This search varies the pressure for Cd4TeSeS2 (Pmm2). The target is a lattice parameter a of 3.8199 Å, give or take 0.0060 Å. The calculations use rev-vdW-DF2 in VASP 6.6.1. The settings available for runs are 0, 1.5, 3 and 4.5 GPa, and no others.

The first run, at 0 GPa, gives 3.8759 Å. So far the result is too high. Since pressure usually shortens the lattice parameters, the next run uses 3 GPa. The result is 3.8059 Å. Between 0 GPa and 3 GPa, the value must pass the target. A run at 1.5 GPa gives 3.8372 Å. No setting meets the target. The results for the neighbours 1.5 GPa and 3 GPa bracket 3.8199 Å, but both miss the tolerance. The nearest is 3 GPa, at 3.8059 Å. Linear interpolation puts the target near 2.3 GPa.